We look for the crystal among 15 crystals that contain aluminium whose elastic constant C13 is 99 GPa, within 3 GPa, and calculate the elastic constant C13 of one candidate at a time with PBEsol in ABINIT 10.8.3.

For each candidate, earlier calculations already provide the mean nearest-neighbour distance. The following table summarises these values.

| candidate | mean nearest-neighbour distance (Å) |
|---|---|
| ZnAl2Se4 (I-4) | 2.41 |
| Al4AsP3 (R3m) | 2.38 |
| AlGa2P2N (I-4m2) | 2.19 |
| AlGa2N3 (P-3m1) | 2.07 |
| Sc2AlN3 (P-3m1) | 2.16 |
| AlGaHgS4 (I-4) | 2.31 |
| Al4SbAs3 (I-42m) | 2.48 |
| ScAlN2 (R-3m) | 2.11 |
| AlGa2SbP2 (I-4m2) | 2.43 |
| AlInO3 (R3c) | 1.93 |
| HgAl2Se4 (I-4) | 2.44 |
| YAlN2 (P3m1) | 1.98 |
| ScAlN2 (P4/mmm) | 2.14 |
| GaAlSb2 (P-4m2) | 2.66 |
| AlGaCdS4 (I-4) | 2.31 |

Earlier results indicate that, within crystals that contain aluminium, the elastic constant C13 is mostly lower where the mean nearest-neighbour distance is larger. This trend guides the selection. First in line is ScAlN2 (P4/mmm), with a calculated elastic constant C13 of 132 GPa. Since the value is too high, the search moves to AlGaHgS4, whose mean nearest-neighbour distance is larger at 2.31 Å. Its result is 36 GPa. From the last two results, a linear estimate places the target at a mean nearest-neighbour distance of about 2.20 Å. We choose AlGa2P2N, whose mean nearest-neighbour distance of 2.19 Å is nearest, and obtain 79 GPa. To raise the result, the next candidate is Sc2AlN3, whose mean nearest-neighbour distance of 2.16 Å is smaller. It gives 99 GPa. This crystal fits the target of 99 GPa, and the search concludes after four runs in total.